Goal: find which of 13 crystals that contain ruthenium has a density of 8.1 g/cm³, within 0.3 g/cm³. The density is calculated for one candidate at a time with TPSS in VASP 6.6.1.

Each candidate is listed with its mean atomic mass, which is already known.

```json
[
  {"candidate": "TiAlPtRu", "structure": "P4mm", "mean atomic mass (u)": 92.75},
  {"candidate": "TaRu", "structure": "CsCl type", "mean atomic mass (u)": 141.01},
  {"candidate": "Ru2SiGe3", "structure": "P3m1", "mean atomic mass (u)": 74.69},
  {"candidate": "TaRu3Si2", "structure": "P4/mmm", "mean atomic mass (u)": 90.05},
  {"candidate": "RuSb2", "structure": "Pnnm", "mean atomic mass (u)": 114.86},
  {"candidate": "RuSi", "structure": "P6_3/mmc", "mean atomic mass (u)": 64.58},
  {"candidate": "NiRu5", "structure": "P-6m2", "mean atomic mass (u)": 94.01},
  {"candidate": "RuSnAs2", "structure": "R3m", "mean atomic mass (u)": 92.41},
  {"candidate": "TaRuPb2O6", "structure": "P4/mmm", "mean atomic mass (u)": 79.24},
  {"candidate": "TiRuBi2O6", "structure": "C2/m", "mean atomic mass (u)": 66.29},
  {"candidate": "VRu", "structure": "CsCl type", "mean atomic mass (u)": 76.01},
  {"candidate": "IrRu", "structure": "CsCl type", "mean atomic mass (u)": 146.64},
  {"candidate": "NbRu3", "structure": "Cu3Au type", "mean atomic mass (u)": 99.03}
]
```

The choice follows earlier results for crystals that contain ruthenium: those with a higher mean atomic mass mostly have a higher density as well.

1. The first candidate is VRu. Its density comes out as 9.5 g/cm³.
2. That is too high, so the next candidate should have a lower mean atomic mass: RuSi (P6_3/mmc), with 64.58 u, which gives 6.4 g/cm³.
3. Linear estimate from the last two results: a mean atomic mass of about 70.85 u. Next is Ru2SiGe3 (74.69 u), the closest left, with 7.4 g/cm³.

Search closed without a match. The results so far and the search rule put the wanted mean atomic mass between 74.69 u and 76.01 u, but no untried candidate falls in that range. Closest: Ru2SiGe3, at 7.4 g/cm³.